### Setting the uniaxial stress of Na4LiBr5 (I4/mmm) by strain along [001] under uniaxial stress

Calculations with PBE in Quantum ESPRESSO determine at which strain along [001] under uniaxial stress the uniaxial stress of Na4LiBr5 (I4/mmm) reaches 0.332 GPa, to within 0.030 GPa. The accessible settings are limited to -1, -0.5, +0.5 and +1 %.

Run one, at -1 %: -0.365 GPa. So far the result is too low. Because more stretching needs more tensile stress, the search moves to +0.5 %. The result there is 0.171 GPa.

A straight line through the two latest results meets the target near +0.95 %, so the next run uses +1 % and gives 0.326 GPa. That result meets the target of 0.332 GPa within the tolerance. The search stops after three runs.